Our question concerns GaAlSb2 (P-4m2): for which biaxial strain in the (001) plane is its mean nearest-neighbour distance equal to 2.6685 Å, within a tolerance of 0.0010 Å? We answer it by calculation, using GPAW 26.7.0 with PBEsol. It should be kept in mind that runs are possible at 0, +0.75, +1.5 and +2.25 % and at no other settings.

A first calculation is made at 0 %. The result is 2.6538 Å.

The current value is too low. From physics we expect the following: stretching a crystal usually moves its atoms apart. Following this, we continue with +1.5 % and obtain 2.6682 Å.

Since this value is close enough to the target of 2.6685 Å, the search is complete. It took two runs.